### Exercise: setting the density of Cu3SbS4 (I-42m) by changing the biaxial strain in the (100) plane

Using PET-OMat-S in UPET, we search for the biaxial strain in the (100) plane at which the density of Cu3SbS4 (I-42m) equals 4.57 g/cm³ within 0.01 g/cm³. You can only run the calculation at the following settings: -3, -1.5, 0, +1.5 and +3 %.

At -1.5 %, the first calculation gives 4.66 g/cm³.

So far the value is too high. Since stretching a crystal usually lowers its density, the next run uses +1.5 %, which gives 4.57 g/cm³. That is close enough to the target of 4.57 g/cm³, and we stop after two runs.